Search for the pressure that gives AlGaIn2P4 (R3m) a target band gap

For AlGaIn2P4 (R3m), the pressure is varied until the band gap equals 0.882 eV within 0.009 eV. All runs use PBEsol in Quantum ESPRESSO. The available settings are limited to 0, 1, 2 and 3 GPa.

A first run at 0 GPa gives 0.807 eV. An extreme setting was used first and produced a result below the target. Only one side of the range is left to search. 2 GPa gave 0.899 eV. The target lies between the results at 0 GPa and 2 GPa. Next, 1 GPa is run, between the two, giving 0.855 eV. No available setting satisfies the tolerance. 1 GPa and 2 GPa are neighbours whose results enclose 0.882 eV, but neither is close enough. 2 GPa is the closest, with 0.899 eV. Linear interpolation between them gives about 1.6 GPa.